Target: a lattice parameter c of 9.60 Å ± 0.01 Å for MgBi2O6 (P4_2/mnm), by adjusting the share of Bi replaced by As. Calculations: HISS+SOC, the unnamed code. Settings available for runs: 0, 6.25, 12.5 and 25 %. Intermediate values are not covered.

We start at 25 % and obtain 9.36 Å. Since the first run already sat at the end of the range and fell short of the target, only settings on one side are left. Next is 12.5 %: 9.46 Å. The change was in the right direction but too small. A run at 6.25 % yields 9.53 Å. The last step went the right way but not far enough, so the next run is at 0 %. It gives 9.60 Å. This is within the tolerance, so the search ends.